The question addressed here is which of 11 crystals that contain potassium reaches a longitudinal speed of sound of 3.097 km/s, with a tolerance of 0.100 km/s. It is answered by calculating the longitudinal speed of sound with PBEsol in GPAW 26.7.0, candidate by candidate.

The table below shows the volume per atom of each candidate, as obtained in earlier calculations.

```
candidate	structure	volume per atom (Å³)
K2Ca2BiAs	P4mm	36.07
KMgBi	P4/nmm	32.88
K4NiPdAs4	C2/m	26.58
K2NbSbO6	Fm-3m	12.51
K4BeSb2	R-3m	39.12
KCoF3	cubic perovskite	13.13
K2AgAs	Cmcm	28.91
K3NaH4	Pm-3m	19.90
K4CdBi2	R-3m	45.49
K2O	antifluorite	21.17
KBr	rock salt	35.08
```

Earlier results for crystals that contain potassium show that those with a larger volume per atom mostly have a lower longitudinal speed of sound. This trend guides the choice of the next candidate.

1. The search begins with K2O, for which the calculated longitudinal speed of sound is 4.512 km/s.
2. That is too high, so the next candidate has a larger volume per atom: K2AgAs, at 28.91 Å³. It gives 3.226 km/s.
3. With the value too high, KBr is chosen next for its larger volume per atom of 35.08 Å³. The calculation returns 3.064 km/s.

This crystal therefore meets the target of 3.097 km/s within the tolerance and is the one sought.